We sought which of 13 crystals that contain barium has a density of 5.38 g/cm³, within 0.10 g/cm³, calculating the density one candidate at a time with PET-MAD-S 1.6 in UPET.

The previously known mean atomic masses of the candidates are collected in the following table.

| candidate | structure | mean atomic mass (u) |
|---|---|---|
| BaSrTa2O6 | P4/mmm | 68 |
| BaSrBrN | R3m | 80 |
| BaMoGeO6 | P312 | 45 |
| Ba3CdF8 | Pm-3m | 56 |
| Ba2ZrTiO6 | P4mm | 51 |
| BaGeF6 | R-3m | 40 |
| Ba2WMoO8 | I-4 | 57 |
| BaRu2As2 | I4/mmm | 98 |
| BaSi6N8 | Imm2 | 28 |
| BaLi4P2 | I4_1/amd | 32 |
| Ba2ZrPbO6 | P4/mmm | 67 |
| Ba2SrSeO6 | R-3 | 54 |
| BaZr2PbO6 | P4/mmm | 62 |

In earlier results for crystals that contain barium, crystals with a higher mean atomic mass mostly had a higher density as well, which guides the selection here.

We began with Ba2ZrTiO6, whose density comes out as 6.07 g/cm³. Being too high, this led us to a candidate with a lower mean atomic mass, namely BaGeF6 (40 u), for which the calculation gives 4.86 g/cm³. On a linear estimate, the target should be met at a mean atomic mass near 45 u. BaMoGeO6, with a mean atomic mass of 45 u, is the nearest of the remaining crystals and gives 5.12 g/cm³. The search therefore concludes without finding a suitable crystal. According to the guiding rule and the values obtained so far, the mean atomic mass of the wanted crystal should lie between 45 u and 51 u, but every untried candidate lies outside this window. The nearest value, 5.12 g/cm³, was found for BaMoGeO6.